# Lattice parameter c of ZnSnAs2 (I-42d) as a function of share of As replaced by P

The question is this. At what share of As replaced by P does the lattice parameter c of ZnSnAs2 (I-42d) reach 11.37 Å, within 0.02 Å? We answer it with r2SCAN calculations in the unnamed plane-wave code. Only a fixed set of settings is allowed: 0, 25, 50, 75 and 100 %.

To begin, we take 25 %. This yields 11.65 Å. That is too high. One run cannot show which way to go, so we try a second setting, at 75 %. It gives 11.43 Å. A straight line through the last two runs reaches the target at about 89 %. The nearest setting available is 100 %. It gives 11.33 Å. Settings 75 % and 100 % sit next to each other. Their results lie either side of 11.37 Å. Neither falls within the tolerance. The best available is 100 %, at 11.33 Å. Drawing a line between the two results gives about 90 %.